Calculations with PBE+D3(BJ) in VASP 6.6.1 determine the strain along [1-100] under uniaxial stress at which the density of states near the Fermi level of VSnSeS3 (P3m1) comes to 0.348 states/eV per atom, within 0.004 states/eV per atom. Runs are available only at -3.6, -2.4, -1.2 and 0 %.

Starting at -3.6 % gives a value of 0.326 states/eV per atom.

An end-of-range setting was used first. Its value was too low, and only one direction was left open. The next run, at -2.4 %, gave 0.351 states/eV per atom.

The target of 0.348 states/eV per atom is met within the tolerance, and the search is complete.

By interpolation, the value of exactly 0.348 states/eV per atom corresponds to about -2.54 %.